Among 10 crystals of space group C2, one with a volume per atom of 23.1 Å³ (tolerance 0.8 Å³) is sought. Candidates are calculated one by one using PBEsol in VASP 6.6.1. For guidance, the mean atomic mass of each candidate is known and tabulated here.

| candidate | mean atomic mass (u) |
|---|---|
| ZrHf5N2 | 126.46 |
| Mg2CdHg3Te6 | 127.37 |
| ZrTi5C2N2 | 38.26 |
| CoCuF8 | 27.45 |
| Ti2AlSi2Ge | 41.92 |
| Ti2SiGe3 | 56.95 |
| Mg2Ag4SiGeTe8 | 100.10 |
| NaLiTaNbO6 | 39.98 |
| V2MnCuS7 | 40.44 |
| MgZn2Cd3O6 | 49.02 |

Earlier results for crystals of space group C2 show that those with a higher mean atomic mass mostly have a larger volume per atom. This guides the choice of candidates.

Run 1: CoCuF8, 11.6 Å³. This is too low, so a crystal with a higher mean atomic mass is next: Mg2Ag4SiGeTe8, with 100.10 u. It gives 30.7 Å³. This is too high, so a crystal with a lower mean atomic mass is next: Ti2SiGe3, with 56.95 u. It gives 15.1 Å³. Search stopped. Judging by the results and the rule that guided the search, the mean atomic mass of the wanted crystal should lie between 56.95 u and 100.10 u. None of the candidates left untried has a mean atomic mass in that range. The closest result came from Mg2Ag4SiGeTe8, at 30.7 Å³. In total, three runs were made.